**Searching among crystals of space group P3m1 that contain sulfur for a given density of states near the Fermi level**

The target is a density of states near the Fermi level of 0.52 states/eV per atom, within 0.02 states/eV per atom, among 15 crystals of space group P3m1 that contain sulfur. Each candidate is calculated separately with rVV10 in VASP.

Earlier calculations give the volume per atom of each candidate:

\begin{tabular}{lr}
\hline
candidate & volume per atom (Å³) \\
\hline
WSnSe2S2 & 22.707 \\
Hf2TeS3 & 24.426 \\
MoSnSe3S & 23.214 \\
ReMoTe3S & 24.121 \\
TaMoTe3S & 25.255 \\
Ti2MoSe2S4 & 20.061 \\
Ti2NbSe2S4 & 20.640 \\
TaWSe3S & 21.408 \\
TaMoTe2S2 & 23.114 \\
WSnS4 & 21.250 \\
Ti2VSe2S4 & 20.012 \\
AlBCS & 12.246 \\
Ti2MnSe2S4 & 20.073 \\
PtMoTe2S2 & 22.584 \\
ReWTe2S2 & 22.330 \\
\hline
\end{tabular}

Among crystals of space group P3m1 that contain sulfur, a larger volume per atom mostly goes with a higher density of states near the Fermi level, according to earlier results. The search uses this.

The search starts with AlBCS: 0.29 states/eV per atom. That is too low, so a crystal with a larger volume per atom comes next: Ti2VSe2S4, with 20.012 Å³. It gives 0.32 states/eV per atom. The value is too low, so ReMoTe3S is tried next for its larger volume per atom of 24.121 Å³. It gives 0.68 states/eV per atom. A linear estimate from the last two results points to a volume per atom of about 22.295 Å³. The nearest remaining candidate is ReWTe2S2, at 22.330 Å³, which gives 0.53 states/eV per atom. This crystal is the one looked for, found after four runs.